The question was at which pressure the volume per atom of Zr2AuBiO6 (P4/mmm) reaches 12.887 Å³, to within 0.020 Å³. I've tried to answer it with LDA calculations in SIESTA 5.4.2. Bear in mind that the only settings available for runs are 0, 1.5, 3 and 6 GPa.

To begin with I did a run at 0 GPa and got 13.313 Å³. Because pressure lowers the volume per atom, a value that is too high tells you which side of the range to search. I therefore went to 1.5 GPa and got 13.207 Å³. Drawing a straight line through the last two results gives about 6.0 GPa for the target. The closest setting I could use was 6 GPa, and there the result was 12.900 Å³. That falls within the tolerance, so no further runs were needed.